We seek the biaxial strain in the (001) plane at which the in-plane stress of SiGe (Cm) comes to 2.36 GPa, within 0.30 GPa. Each run is a calculation with GFN1-xTB in tblite 0.8.0. Runs are possible at -1.6, -0.8, +0.8 and +1.6 % and at no other setting.

The first run, at -1.6 %, gives -2.70 GPa. The value so far is too low. It is known that more stretching needs more tensile stress. The next setting is therefore -0.8 %, on the side this points to. It gives -1.31 GPa.

The last two runs define a straight line. It meets the target at roughly +1.31 %, so the next run is at +1.6 %. The value is 2.34 GPa. This value is close enough to the target of 2.36 GPa. No further run is needed.